Which of the crystals that contain germanium meets the band gap requirement

We search 11 crystals that contain germanium for a band gap of 3.560 eV within 0.100 eV, running HSE06 in VASP 6.6.1 on one candidate after another. We relax all structures with PBE before these calculations.

Each candidate's mean atomic mass is already known and appears below.

| candidate | structure | mean atomic mass (u) |
|---|---|---|
| SiGeSn2O8 | P1 | 38.8 |
| TiGeO4 | P-4m2 | 30.7 |
| Ge7SnPb4 | Cm | 121.3 |
| GeSiC2 | P-4m2 | 31.2 |
| CaMgGe | half-Heusler | 45.7 |
| Ge3SnO8 | Immm | 38.7 |
| In2Ge2O7 | C2/m | 44.3 |
| Zn2GeSnO6 | R3 | 41.8 |
| HfSi3Ge2N8 | Cm | 37.1 |
| Ru4Si3Ge | R3 | 70.1 |
| SiGeO4 | P6_3 | 27.5 |

For crystals that contain germanium, earlier results link a higher mean atomic mass to a smaller band gap in most cases, and the search follows this trend.

The first calculation, for SiGeO4, returns a band gap of 6.107 eV. That is too high, so the next candidate has a higher mean atomic mass: CaMgGe, at 45.7 u. It gives 1.099 eV. A straight line through the last two results puts the target at a mean atomic mass of about 36.8 u. The closest remaining candidate is HfSi3Ge2N8, at 37.1 u, and it gives 2.763 eV. The straight line through the two latest results hits the target near a mean atomic mass of 33.0 u. GeSiC2, at 31.2 u, is the nearest remaining choice and returns 2.353 eV. Against expectation, GeSiC2 shifts the result away from the target. We conclude that mean atomic mass alone does not control it and continue. To raise the value, we pick a crystal with a lower mean atomic mass, TiGeO4 at 30.7 u. It gives 3.519 eV. That value meets the target, which identifies this crystal and ends the search.